Aim: among 11 crystals of space group Pm that contain nitrogen, find one with a lattice parameter b of 2.67 Å, within 0.02 Å. Candidates are calculated one by one with LDA in CP2K.

Known in advance for every candidate is its mean atomic mass, given here.

| candidate | mean atomic mass (u) |
|---|---|
| Ga3InN4 | 47.50 |
| B2AsN | 27.64 |
| AlGa3In4N8 | 50.47 |
| MgZn2Al2Si3N8 | 25.33 |
| ZrSi2GeSn2N8 | 40.68 |
| Zr3Si2GeN8 | 36.75 |
| ScAlB2N4 | 18.70 |
| Al2Ga2PN3 | 33.30 |
| Si3C3N8 | 16.60 |
| Sc2GaBN4 | 28.31 |
| AlGa4In3N8 | 47.65 |

For crystals of space group Pm that contain nitrogen, earlier results link a higher mean atomic mass with a larger lattice parameter b in most cases. That trend steers the choice of candidate.

ZrSi2GeSn2N8 is calculated first and gives 3.14 Å.

Above the target, so the search moves to a lower mean atomic mass. Si3C3N8, with 16.60 u, gives 2.68 Å.

Having found the crystal that meets the target, the search stops after two runs.